Among 11 crystals of space group I-4, one with a formation energy of -2.8049 eV/atom (tolerance 0.1000 eV/atom) is sought. The formation energy is calculated candidate by candidate using r2SCAN in GPAW.

The candidates are listed below with their mean atomic mass, which is already known.

```
candidate   mean atomic mass (u)
ZnIn2Te4                  115.06
ZnAl2Te4                   89.96
BaWMoPbO8                  62.69
SiSnSe4                    77.11
NaLaW2O8                   54.80
SiSnPb2As4                107.61
KGa2AuTe4                 110.74
InAgAuBSe4                 93.29
ZrHfGe2O8                  45.25
Ga2CuAuSe4                 89.48
ZnGa2Te4                  102.18
```

In earlier results for crystals of space group I-4, those with a higher mean atomic mass have mostly had a higher formation energy. This trend, which holds for crystals of space group I-4, is used to guide the choice. InAgAuBSe4 is tried first and gives -0.2510 eV/atom. The value is above the target. The next candidate has a lower mean atomic mass: ZrHfGe2O8, at 45.25 u, which gives -2.8108 eV/atom. This is the crystal being sought, so the search ends here.